AlBAsN (R3m): determination of the biaxial strain in the (0001) plane that yields a specified volume per atom

At which biaxial strain in the (0001) plane does AlBAsN (R3m) attain a volume per atom of 12.38 Å³, within 0.02 Å³? The question was addressed by a series of PBEsol calculations in VASP 6.6.1. Only the settings -2.25, -1.5, -0.75 and 0 % can be used for the runs.

An initial calculation at -0.75 % resulted in 12.23 Å³.

As the result is too low and stretching a crystal usually gives it more volume, the search was moved accordingly. With 0 %, 12.38 Å³ was obtained.

With this result inside the tolerance, the search was concluded after two runs.